## A search for a wanted density among crystals of space group Pm-3n

Which of 10 crystals of space group Pm-3n has a density of 9.224 g/cm³, within 0.300 g/cm³? Calculations in VASP 6.6.1 with PBE answer this, one candidate after another.

The following table gives one known value per candidate, the mean atomic mass.

| candidate | mean atomic mass (u) |
|---|---|
| Ta3Au | 185 |
| Nb3Au | 119 |
| V3As | 57 |
| V3Pb | 90 |
| Cr3Si | 46 |
| IrMo3 | 120 |
| AlMo3 | 79 |
| TiGe3 | 66 |
| TaGe3 | 100 |
| Na | 23 |

Among crystals of space group Pm-3n, a higher mean atomic mass mostly goes with a higher density. Earlier results show this. We use it to choose the next candidate. First, IrMo3 is calculated. Its density is 12.821 g/cm³. Since the result is too high, the next candidate has a lower mean atomic mass. It is AlMo3, whose mean atomic mass is 79 u. The calculation gives 8.527 g/cm³. A linear estimate suggests a mean atomic mass of about 86 u. No remaining candidate is closer to this than V3Pb, at 90 u. The calculation gives 9.428 g/cm³. The value meets the target of 9.224 g/cm³. The search ends with this crystal.